Searching films that contain aluminium for a wanted ionisation energy

Which crystal should we pick? The candidates are 15 films that contain aluminium. The goal is an ionisation energy of 5.41 eV, within 0.10 eV. We compute the ionisation energy of each candidate separately, with HSEsol in VASP. A note on structures. These were relaxed with PBE before the calculations here.

From earlier calculations, we have the following values of band gap.

```
candidate          crystal structure    film  band gap (eV)
MgAlGaO4(11-20)                  R3m   4.8 Å          4.297
Al2PN(11-20)                    P3m1   3.5 Å          3.524
AlIn2AsP2(11-20)                P3m1   6.2 Å          1.263
Sc2AlInN4(11-20)                P3m1   6.9 Å          2.550
AlGa2As3(100)                  I-4m2   4.1 Å          2.318
AlCuS2(110)                    I-42d   7.6 Å          2.922
Al2InP3(11-20)                  P3m1   8.0 Å          2.086
Al5AsP4(11-20)                   R3m   7.9 Å          1.993
AlGa2Sb2As(11-20)               P3m1   8.6 Å          1.407
AlGaPN(11-20)                    R3m   7.1 Å          1.760
YAlO3(11-20)                    R-3c  10.6 Å          5.498
Al4SbAs2P(11-20)                 R3m  10.2 Å          1.073
AlB2N3(100)                     Imm2   6.8 Å          3.524
Al2SbAs(100)                   P-4m2  14.8 Å          1.145
Al2O3(10-11)                    R-3c   4.0 Å          4.981
```

We can use a trend seen in films that contain aluminium. Those with a larger band gap mostly have a higher ionisation energy.

1. We start with Al2InP3(11-20). The result is 6.08 eV.
2. Above the target, so the next candidate should have a smaller band gap. Al4SbAs2P(11-20), at 1.073 eV, gives 5.47 eV.

So this is the crystal that matches the target of 5.41 eV. The search ends.